Target: a mean nearest-neighbour distance of 2.2947 Å for Zr4C3N (R-3m), within 0.0010 Å. Variable: biaxial strain in the (0001) plane. Method: PET-OMAD-S in UPET. The available settings are limited to -2.25, -1.5, -0.75 and 0 %.

The first run, at 0 %, gives 2.3019 Å.

Stretching a crystal usually moves its atoms apart. With the value too high, the next run uses −1.5 % and gives 2.2874 Å.

From a straight line through the two latest results, the target is expected near −0.74 %. At −0.75 %, the nearest setting available, the result is 2.2946 Å.

This meets the target of 2.2947 Å within tolerance, so no further runs are needed.